The search covers 9 crystals that contain silver and looks for a shear modulus of 27.32 GPa within 1.00 GPa. Each candidate is calculated in turn with PBE in SIESTA 5.4.2.

Earlier calculations give the volume per atom of each candidate:

```
candidate                 volume per atom (Å³)
AgPt (P4/mmm)                           16.640
Ti3Ag (Cu3Au type)                      17.199
LiAg3Cl4 (C2/m)                         21.105
AgWO3 (cubic perovskite)                12.248
Al2CuAg2 (C2/m)                         15.779
CdAg (CsCl type)                        18.870
LiAg3I4 (C2/m)                          29.334
FeAgAs (P4/nmm)                         15.817
Li2Cu2AgCl5 (C2/m)                      21.652
```

Earlier results for crystals that contain silver indicate that those with a larger volume per atom mostly have a lower shear modulus, and the search uses this.

The first candidate is FeAgAs, with a shear modulus of 37.66 GPa. Next, with a larger volume per atom: Ti3Ag (17.199 Å³), giving 20.47 GPa. The last two results give a linear estimate of about 16.648 Å³ for the volume per atom, so AgPt, at 16.640 Å³, is next. It gives 26.64 GPa. This crystal is the match, found after three runs.